## Search for a chosen band gap among crystals of space group I-4 that contain selenium

Which of 13 crystals of space group I-4 that contain selenium has a band gap of 1.38 eV, within 0.05 eV? The band gap is calculated for one candidate at a time, with PBEsol in VASP 6.6.1. The table lists the candidates with their formation energy. The values come from earlier calculations.

| candidate | formation energy (eV/atom) |
|---|---|
| ZnCu2GeSe4 | −0.343 |
| Hg5Te4Se | −0.154 |
| CuAgHgSiSe4 | −0.255 |
| HfSnSe4 | −0.568 |
| NaAl2AgSe4 | −0.772 |
| HfZnCu2Se4 | −0.579 |
| ZnHgSiSe4 | −0.413 |
| NaIn2AgSe4 | −0.558 |
| GaInCu2Se4 | −0.432 |
| CdAu2SiSe4 | −0.197 |
| NaGa2AgSe4 | −0.599 |
| AlGaCu2Se4 | −0.532 |
| AlGaAg2Se4 | −0.492 |

Among crystals of space group I-4 that contain selenium, a higher formation energy mostly goes with a smaller band gap, according to earlier results. The search made use of this.

First, CuAgHgSiSe4 is tried. It gives a band gap of 0.00 eV. This lies below the target. A lower formation energy is needed. NaAl2AgSe4 has −0.772 eV/atom and gives 1.64 eV. A linear estimate from the last two results gives a formation energy of about −0.690 eV/atom. The closest remaining crystal is NaGa2AgSe4, at −0.599 eV/atom. Its result is 0.89 eV. Of the values computed in three runs, the one for NaAl2AgSe4 (1.64 eV) came closest. By those results and the search rule, the wanted crystal should have a formation energy between −0.772 eV/atom and −0.599 eV/atom. No untried candidate falls there, so the search ends without a result.